The task for SiO2 (P4_12_12) is to find the share of Si replaced by Ge that brings its density to 3.079 g/cm³, within 0.080 g/cm³, using PBEsol calculations in VASP. Of all possible settings, only 0, 25, 50, 75 and 100 % can be used in a run.

A first run is made at 0 % and gives 2.228 g/cm³. Undershoot on run one, taken at the limit of the settings. Moving inward to 25 %, the value is 2.668 g/cm³.

Drawing a straight line through the two latest results puts the target at about 48 %, so 50 % is used as the nearest available setting. Result: 3.113 g/cm³. This meets the tolerance. Search finished.